Among 11 crystals of space group Pm-3m that contain nitrogen, one was sought whose elastic constant C44 came to 160 GPa, to within 4 GPa. The candidates were calculated one by one with PBEsol, using VASP 6.6.1. Earlier calculations had already given the formation energy for every candidate. These values are collected below.

```
candidate  formation energy (eV/atom)
Mg3H3N                         -0.497
LuSc3N                         -0.626
Co3PbN                          0.108
Zr3TiN4                        -1.914
ZrV3N4                         -1.253
Cr3InN                         -0.171
Sc3AlN                         -1.169
Mg3GaN                         -0.436
Hf3InN4                        -1.310
V4CN3                          -1.032
Sc3ZrN4                        -2.113
```

In choosing among the candidates, use was made of earlier results for crystals of space group Pm-3m that contain nitrogen: those with a higher formation energy had mostly shown a lower elastic constant C44.

The first candidate was Cr3InN, whose elastic constant C44 came out at 107 GPa. The value lay below the target. The next candidate therefore had a lower formation energy: V4CN3, with -1.032 eV/atom, which gave 160 GPa. This crystal was therefore the one sought, and the search ended after two runs.